The question is at which biaxial strain in the (100) plane the minimum direct gap of InAlN2 (Cm) reaches 1.42 eV, within 0.01 eV. Calculations with r2SCAN in GPAW answer it. Calculations can be performed at -1.2, 0, +1.2 and +2.4 % and at no other setting.

At 0 %, the first run gives 1.63 eV. The value is too high. A single run cannot show the direction. So a second run is made at +1.2 %, giving 1.52 eV. A straight line through the last two runs reaches the target at about +2.3 %. The nearest available setting is +2.4 %. It gives 1.42 eV. The condition is fulfilled. No further runs are needed.